Target: a change in volume per atom of −0.7 % (within 0.1 %) among 10 point defects in crystals that contain selenium. Candidates are calculated one at a time with PET-OMat-S+D3(BJ) using UPET 0.3.1. For each candidate, the distance to the site's neighbours is known from earlier calculations:

```
candidate    crystal structure                                          defect  mean distance to neighbours (Å)
Zn4Te2SeS                 P3m1                      Cd-doped, cell of 32 atoms                            2.664
ZrSe2                CdI2 type                      Ta-doped, cell of 27 atoms                            2.607
Mg3Te2Se                  Imm2                      Li-doped, cell of 30 atoms                            2.639
W4SeS7                    P3m1                      Fe-doped, cell of 48 atoms                            2.323
Sb2Se3                    Pnma                      Ti-doped, cell of 40 atoms                            2.552
WMoSe2S2                  P3m1                                        12.5% Sb                            2.766
InSe                       R3m                      As-doped, cell of 28 atoms                            2.617
Al3Tl3TeSe5                 Cm                      Ti-doped, cell of 36 atoms                            2.571
GaInSe2                    R3m  25% Pb, +2% biaxial strain in the (0001) plane                            2.828
Al4SeS3                   P3m1                      Pb-doped, cell of 32 atoms                            2.923
```

The candidates are point defects in crystals that contain selenium. Earlier results for point defects in crystals that contain selenium indicate that a larger distance to the site's neighbours mostly comes with a larger change in volume per atom, and this guides which candidate is tried.

A first calculation for Pb-doped Al4SeS3 yields 0.1 %. Above target, so a smaller distance to the site's neighbours is needed. GaInSe2 with 25% Pb, at 2.828 Å, gives 2.2 %. With GaInSe2 with 25% Pb, the result moved the wrong way despite its distance to the site's neighbours. Other factors play a part, and the search goes on. The next candidate, Ti-doped Sb2Se3, has a smaller distance to the site's neighbours of 2.552 Å and gives −0.3 %. Too high: the search moves to a smaller distance to the site's neighbours, choosing Fe-doped W4SeS7 (2.323 Å). The result is −0.7 %. The value lies within the tolerance, so this crystal is the answer to the search.